The aim here is to find the biaxial strain in its plane at which BiSbTeSe2 (single layer) has a mean nearest-neighbour distance of 2.941 Å, give or take 0.001 Å, using calculations with PBE in GPAW. The choice is limited, as the calculations can be carried out only at 0, +1, +2 and +3 %.

A first calculation at 0 % comes out at 2.922 Å.

At this point the value is too low. It is well established that stretching a crystal usually moves its atoms apart, so +1 % is the sensible next step. It gives 2.932 Å.

A straight line through the last two runs reaches the target at about +1.9 %. The nearest available setting is +2 %, which gives 2.941 Å.

Close enough to the target of 2.941 Å, that result ends the search.

For reference, all the runs are gathered in the table that follows, in the order they were made.

| strain (%) | mean nearest-neighbour distance (Å) |
|---|---|
| 0 | 2.922 |
| 1 | 2.932 |
| 2 | 2.941 |